Finding the thickness of a film with (010) faces at which Ni2SiGe (P2_1/m) reaches a set work function

Calculations with PW91 in VASP determine at which thickness of a film with (010) faces the work function of Ni2SiGe (P2_1/m) reaches 4.733 eV, to within 0.009 eV. Before these calculations, all structures had been relaxed with LDA. The accessible settings are limited to 5, 6.7, 8.4 and 10.1 Å.

A first calculation at 8.4 Å returns 4.769 eV.

Above the target, and with one run the way to go is unclear. The run at 6.7 Å gives 4.739 eV.

This matches the target within the tolerance. The search ends here, after two runs.